Among 11 crystals of four elements, we look for one whose electronic permittivity equals 3.76 within 0.10. VASP calculates the electronic permittivity at the PBEsol level for one candidate at a time.

For each candidate, the band gap is known from earlier calculations and appears in the following table.

```
candidate	structure	band gap (eV)
Mg6WTeO12	R-3	3.34
Cs2AlAgF6	Fm-3m	3.36
TaAlPb2O6	Fm-3m	2.62
GaInB2N4	Cm	1.91
Sc2Al3GaN6	C2/m	1.63
Ca2WMoO8	I-4	3.57
ZrHfGe2O8	P-4m2	3.05
Rb3NaLi4O4	Pm	2.28
Zn2BeSeS2	I-4m2	2.32
RbBa2PCl2	P-6m2	1.31
MgZn2Cd3S6	C2	1.59
```

Within crystals of four elements, a larger band gap mostly means a lower electronic permittivity, as earlier results show. This trend steers the selection. Starting with Sc2Al3GaN6, we obtain 7.53. Above target. Next comes Cs2AlAgF6, with a larger band gap (3.36 eV), and the result is 2.59. A linear estimate places the target at about 2.95 eV in band gap, so we run ZrHfGe2O8, whose band gap of 3.05 eV is nearest. The result is 4.32. Fitting a straight line to the last two points gives a band gap of roughly 3.15 eV. Of the remaining crystals, Mg6WTeO12 comes closest at 3.34 eV. It yields 3.73. This crystal meets the target of 3.76, so the search ends after four runs.